For Ag2GeS3 (Cmc2_1), the density depends on the share of Ag replaced by Na. This search finds the share of Ag replaced by Na that gives a density of 4.73 g/cm³, within 0.10 g/cm³. The calculations are done with r2SCAN in VASP 6.6.1. Only the settings 0, 25, 50, 75 and 100 % are available for runs.

The first run is at 25 %. It gives 4.14 g/cm³. The result lies below the target. The direction of change is not yet known. The next run, at 50 %, gives 3.51 g/cm³.

The linear estimate through the two latest points is 2 %. Rounded to an available setting, this is 0 %. The calculation there gives 4.77 g/cm³. This value lies within the tolerance. The search is complete after three runs.